Target density of ZnS (P6_3mc): search over the biaxial strain in the (0001) plane

The aim is to find the biaxial strain in the (0001) plane at which the density of ZnS (P6_3mc) reaches 4.239 g/cm³ within 0.006 g/cm³. Each run uses LDA in CP2K 2026.2. Only the settings -0.75, 0, +0.75 and +1.5 % are available for calculation.

At 0 %, the first run yields 4.324 g/cm³. The last result was too high. The relevant physical fact is that stretching a crystal usually lowers its density. Accordingly, +0.75 % was chosen next. This run gave 4.281 g/cm³. A linear estimate from the last two runs places the target near +1.48 %. The run at +1.5 %, the nearest available setting, gives 4.238 g/cm³. This result matches the target of 4.239 g/cm³ within the tolerance. The search ends here, after three runs.